Screening crystals that contain germanium by density

Among 13 crystals that contain germanium, we look for one with a density of 9.499 g/cm³, to within 0.300 g/cm³. Each candidate is calculated in turn with PBEsol, using VASP 6.6.1.

Each candidate's mean atomic mass is known in advance. Here they are.

```
candidate     structure  mean atomic mass (u)
MgGeSbAs           Ama2                  73.4
Si5Ge4C             R3m                  44.3
Hf6Ta2Si2GeC         C2                 131.1
Ni3PtGe4             R3                  82.7
CrGe2S3            Immm                  48.9
CoNi2Ge6         I4/mmm                  68.0
Si4GeC3              Cm                  27.6
HfGeTe           P4/nmm                 126.2
TiNbSi3Ge          C222                  49.6
PdPtSiGe             Cm                 100.6
Co3PtGeS2          R-3m                  72.7
Li2Al2SiGe        P-4m2                  28.1
Si3Ge11Sn2           Pm                  70.0
```

Among crystals that contain germanium, a higher mean atomic mass has mostly gone with a higher density in earlier results. We use this to decide which candidate to try. We start with Si4GeC3, which gives 3.654 g/cm³. Since the value is too low, we pick a candidate with a higher mean atomic mass. That is Ni3PtGe4, at 82.7 u, which yields 10.149 g/cm³. Treating the last two results as lying on a straight line, we expect the target near a mean atomic mass of 77.2 u. We take MgGeSbAs, whose mean atomic mass of 73.4 u is closest, and get 4.362 g/cm³. Let us take stock. The results so far, read together with the guiding rule, place the wanted mean atomic mass between 73.4 u and 82.7 u, with 9.499 g/cm³ as the aim. No candidate we have not yet tried falls inside that window, so the search stops here. The nearest we came was 10.149 g/cm³, for Ni3PtGe4.